**The maximum zone-centre phonon frequency without LO shift of crystals that contain selenium: locating a match**

We look for a crystal with a maximum zone-centre phonon frequency without LO shift of 250 cm⁻¹ within 6 cm⁻¹ among 11 crystals that contain selenium. Each candidate gets its own PBE+D4 calculation in CP2K. We start from the known mean atomic mass of all candidates:

| candidate | mean atomic mass (u) |
|---|---|
| CaCuSeO (Pmmm) | 49.65 |
| InSbSe3 (R3m) | 94.70 |
| GaInSe2 (P6_3mc) | 85.62 |
| La2Se2S (P-6m2) | 93.56 |
| CdSe (zinc blende) | 95.69 |
| In4TeSe2S (P3m1) | 97.11 |
| Te5Se (C2) | 119.50 |
| AgSe3 (P4/mmm) | 86.20 |
| ZnCdSeS (P3m1) | 72.21 |
| ZnIn2Se4 (I-4) | 87.27 |
| InAgSe2 (I-42d) | 95.16 |

For crystals that contain selenium, earlier results link a higher mean atomic mass mostly to a lower maximum zone-centre phonon frequency without LO shift. We pick candidates with this in mind.

The search begins with ZnIn2Se4 and obtains 237 cm⁻¹. Since the value is too low, we choose GaInSe2, with a lower mean atomic mass of 85.62 u, and obtain 250 cm⁻¹. This meets the target 250 cm⁻¹, so this crystal is the one we look for. The search ends after two runs.